Finding the strain along [100] under uniaxial stress that gives RbYCr2O6 (P4/mmm) a desired density of states at the Fermi level

The question here is at which strain along [100] under uniaxial stress the density of states at the Fermi level of RbYCr2O6 (P4/mmm) reaches 0.50 states/eV per atom, within 0.01 states/eV per atom. Calculations with PBE in the unnamed plane-wave code are used to answer it. Calculations are available only at the following settings: -3.6, -2.4, -1.2 and 0 %.

At 0 %, the first run gives 0.32 states/eV per atom. The opening run was placed at the edge of the range of settings. Its result fell short of the target, which leaves only the settings on one side to explore. Moving to -2.4 % gives 0.41 states/eV per atom. That moved in the right direction without reaching the target. A run further on, at -3.6 %, gives 0.50 states/eV per atom. The result lies within the tolerance of the target value, so no further runs are needed.